Which of the crystals that contain tellurium reaches the wanted band gap?

The goal is a band gap of 0.92 eV, within 0.06 eV, among 17 crystals that contain tellurium. We calculate candidates one by one with r2SCAN in GPAW 26.7.0. We take the structures from an earlier relaxation with PBEsol. Below, each candidate comes with its known mean atomic mass.

```json
[
  {"candidate": "Mg3Te2Se", "structure": "P-6m2", "mean atomic mass (u)": 67.85},
  {"candidate": "CdTe", "structure": "rock salt", "mean atomic mass (u)": 120.00},
  {"candidate": "NaInTe2", "structure": "I4/mcm", "mean atomic mass (u)": 98.25},
  {"candidate": "Tl3SbTe3", "structure": "R3m", "mean atomic mass (u)": 159.67},
  {"candidate": "ZnCdTe2", "structure": "I-42d", "mean atomic mass (u)": 108.25},
  {"candidate": "GaInCu2Te4", "structure": "I-4", "mean atomic mass (u)": 102.75},
  {"candidate": "CaCu2GeTe4", "structure": "I-42m", "mean atomic mass (u)": 93.77},
  {"candidate": "Zn4Te3O", "structure": "Cm", "mean atomic mass (u)": 82.54},
  {"candidate": "LiYTe2", "structure": "R-3m", "mean atomic mass (u)": 87.76},
  {"candidate": "FeTe2", "structure": "Pnnm", "mean atomic mass (u)": 103.68},
  {"candidate": "HgPbTeSe", "structure": "P3m1", "mean atomic mass (u)": 153.59},
  {"candidate": "Be3HgTe4", "structure": "P-43m", "mean atomic mass (u)": 92.25},
  {"candidate": "ZrTeO4", "structure": "Cmmm", "mean atomic mass (u)": 47.14},
  {"candidate": "Mg3Zn2CdTe6", "structure": "P3m1", "mean atomic mass (u)": 90.14},
  {"candidate": "SnPbTeSe", "structure": "P2/m", "mean atomic mass (u)": 133.12},
  {"candidate": "Zn4TeSeS2", "structure": "Pm", "mean atomic mass (u)": 66.53},
  {"candidate": "KFeTe2", "structure": "C2/c", "mean atomic mass (u)": 87.54}
]
```

For crystals that contain tellurium, earlier results link a higher mean atomic mass to a smaller band gap in most cases, and we pick candidates accordingly.

For GaInCu2Te4, the first candidate, we get 0.64 eV. This is too low, so we move to a crystal with a lower mean atomic mass: KFeTe2, with 87.54 u. It gives 0.60 eV. The result for KFeTe2 runs against the rule of thumb, so other factors besides the mean atomic mass play a part. Since the value is too low, we try Mg3Te2Se, which has a lower mean atomic mass (67.85 u). It gives 0.95 eV. That makes this crystal the one we want, and we stop here.